### Finding a wanted density of states near the Fermi level among crystals of space group Pm

Which of 8 crystals of space group Pm has a density of states near the Fermi level of 0.26 states/eV per atom, to within 0.01 states/eV per atom? We calculate the density of states near the Fermi level one candidate at a time with AM05 in SIESTA.

The volume per atom of each candidate is known from previous calculations and is given in the table.

| candidate | volume per atom (Å³) |
|---|---|
| TiTa2NbV2C4 | 11.549 |
| ZrTiW2Si4 | 14.808 |
| Ta3NiSi4 | 14.267 |
| V2W3C2N3 | 9.532 |
| HfTa2NbV2C4 | 11.992 |
| Ni2Pd2Si3Ge | 13.479 |
| Ni3PtSi2Ge2 | 13.268 |
| NiPd3Si2Ge2 | 14.582 |

Among crystals of space group Pm, a larger volume per atom has in earlier results mostly gone with a higher density of states near the Fermi level, and we use this to pick the next candidate. First we calculate Ta3NiSi4 and obtain 0.44 states/eV per atom. Since the value is too high, we move to HfTa2NbV2C4, which has a smaller volume per atom (11.992 Å³). The result is 0.27 states/eV per atom. This is the crystal we were after, which ends the search after two runs.